For HfO2 (Pca2_1), we look for the share of Hf replaced by Zr that brings the mean nearest-neighbour distance to 2.0677 Å, allowing a deviation of 0.0005 Å, and we do so by running PBE calculations in VASP 6.6.1. In answering this, we are restricted to the settings at which a run can be made, namely 0, 25, 50, 75 and 100 %.

Our first run is made at 100 % and returns 2.0775 Å. The first run was made at one end of the range of settings, and its value came out too high. Only settings on one side of it are left to try, so we turn next to 75 %, which gives 2.0746 Å. By a linear estimate from the last two runs, the target should lie at about 16 %. The run at 25 %, the nearest setting available, gives 2.0693 Å. A linear estimate from the last two runs places the target near 10 %. The nearest setting we can use is 0 %, and there the calculation gives 2.0675 Å. This meets the target of 2.0677 Å within the tolerance, which brings the search to an end.